Selecting from crystals of four elements by minimum direct gap

Which of 15 crystals of four elements has a minimum direct gap of 0.75 eV, within 0.10 eV? The search answers this by calculating one candidate at a time with rVV10 in VASP. The table shows the volume per atom for each candidate. These values were obtained in earlier calculations.

| candidate | volume per atom (Å³) |
|---|---|
| SnBiSbS4 (R3m) | 25.91 |
| W3MoSe2S6 (P3m1) | 19.30 |
| Al2In2BN5 (R3m) | 11.97 |
| ZrHfN2F2 (P-4m2) | 11.79 |
| WMoSe3S (P3m1) | 20.72 |
| SrMoGeO6 (P312) | 13.76 |
| H4CSN2 (P-42_1m) | 12.15 |
| ScGe2SbS5 (P3m1) | 22.21 |
| Ge4Te2SeS (Pm) | 27.14 |
| In2CdSnO4 (P4mm) | 18.18 |
| GeBiSb3Te7 (P3m1) | 33.72 |
| TeH4CN2 (P2_1/c) | 14.36 |
| GeSnTeSe (R3m) | 29.36 |
| ScZnGaO4 (R3m) | 11.80 |
| H5C5N3O (P-1) | 9.18 |

Within crystals of four elements, the minimum direct gap is mostly smaller where the volume per atom is larger. This rule from earlier results directs the search.

Candidate 1 is SnBiSbS4, with a minimum direct gap of 0.49 eV. The target is higher than this. A smaller volume per atom is needed. WMoSe3S, with 20.72 Å³, yields 0.83 eV. This is within the tolerance. This crystal is the one sought.